## Matching a required bulk modulus within crystals of the Cu3Au type

The question is which of 8 crystals of the Cu3Au type has a bulk modulus of 238 GPa, within 7 GPa. I calculate the bulk modulus with PW91 in GPAW, one candidate at a time.

From earlier calculations I already have the mean nearest-neighbour distance of every candidate. They are listed here.

```
candidate	mean nearest-neighbour distance (Å)
YPt3	2.915
LuAl3	2.965
NiMo3	2.737
LiAl3	2.854
YPb3	3.453
Al3Rh	2.745
ScAl3	2.905
PtMo3	2.804
```

Earlier results for crystals of the Cu3Au type show that those with a larger mean nearest-neighbour distance mostly have a lower bulk modulus. This relation guides the choice among the candidates.

I began with LuAl3. Its bulk modulus comes out as 79 GPa.

Since the result is below the target, I picked a crystal with a smaller mean nearest-neighbour distance: NiMo3, at 2.737 Å. It gives 240 GPa.

This is the crystal I was looking for, so the search ends here.